Here the search runs over 15 crystals that contain calcium: the aim is a longitudinal speed of sound of 6.93 km/s, within 0.20 km/s, and each candidate is calculated on its own with PBEsol in CP2K.

Earlier calculations already give the mean nearest-neighbour distance of each candidate, as the table below shows.

```
candidate           structure  mean nearest-neighbour distance (Å)
CaCl2                fluorite                               2.8877
CsCaBr3      cubic perovskite                               3.0641
Ca6SiGeN2               Fm-3m                               2.5883
SrCa2AsBr3             P4/mmm                               2.9835
Sr2CaAsBr3             P4/mmm                               3.0295
CaSiO3       cubic perovskite                               1.9440
Ca6AuSiN2               Fm-3m                               2.5883
Ca3La3Cd2                R-3m                               3.5339
CaGeO3       cubic perovskite                               2.0465
CaPbB4C4                 I422                               1.8028
CaScGeH                 P-6m2                               2.3811
Ca3La3Pb2                R-3m                               3.5431
BaSr2CaSb2O              I4mm                               2.8253
Ca4S3O                  Pm-3m                               2.7564
Ca3Ga                   Fm-3m                               3.3868
```

Previous results for crystals that contain calcium suggest a useful rule: where the mean nearest-neighbour distance is larger, the longitudinal speed of sound is mostly lower. The search makes use of this.

We start with Ca6SiGeN2, which gives 6.40 km/s.

The last result is too low. Going to a smaller mean nearest-neighbour distance means CaScGeH, with 2.3811 Å, and its result is 5.15 km/s.

The result for CaScGeH moved away from the target, against the rule of thumb, so the mean nearest-neighbour distance is not all that counts. The search goes on. Since the value is below the target, a crystal with a smaller mean nearest-neighbour distance comes next. CaPbB4C4, whose mean nearest-neighbour distance is 1.8028 Å, yields 6.92 km/s.

With that result, the search has found its crystal, after three runs.